This search looked for the biaxial strain in the (100) plane that brought the in-plane stress of Nb2O5 (C2/m) to 2.53 GPa, within 0.30 GPa, using PET-MAD-S 1.6 calculations in UPET. The calculations could be set up only at the following settings: -1.5, -0.75, +0.75 and +1.5 %.

At -1.5 %, the first result was -3.08 GPa. At this point the result was too low. It is known that more stretching needs more tensile stress, so the search moved to -0.75 %. This gave -1.41 GPa. The straight line through the two latest points met the target at about +1.02 %. At +0.75 %, the nearest available setting, the result was 1.39 GPa. A linear estimate from the last two runs put the target at about +1.36 %, so the next run was at +1.5 %, the closest setting available. It gave 2.58 GPa. This met the target within the tolerance. In all, four runs were made.